## Selection of a crystal with a target volume per atom from crystals of space group Immm

The question addressed here is which of 12 crystals of space group Immm has a volume per atom of 13.220 Å³, within 0.400 Å³. The volume per atom is calculated with PBE in SIESTA 5.4.2, one candidate at a time. The following table gives the mean atomic mass of every candidate, which is known in advance.

| candidate | mean atomic mass (u) |
|---|---|
| Ni2Ru3Si10 | 47 |
| Rb2PtS2 | 86 |
| Co2NiSi6 | 38 |
| GeSn3O8 | 46 |
| CrNi2 | 56 |
| Ca2Ni3O5 | 34 |
| Ba2CuO3 | 64 |
| InNiAu2Sn2 | 134 |
| LiC | 9 |
| Mg3ZnF8 | 24 |
| LuAl6Cu6 | 55 |
| Ti2VC3 | 30 |

The choice is guided by earlier results for crystals of space group Immm, in which those with a higher mean atomic mass mostly also have a larger volume per atom.

The search begins with Ni2Ru3Si10, which gives 14.583 Å³.

Since the value is too high, a candidate with a lower mean atomic mass follows, namely Co2NiSi6 with 38 u. The calculation gives 13.032 Å³.

The search is complete, since this crystal meets the target, 13.220 Å³.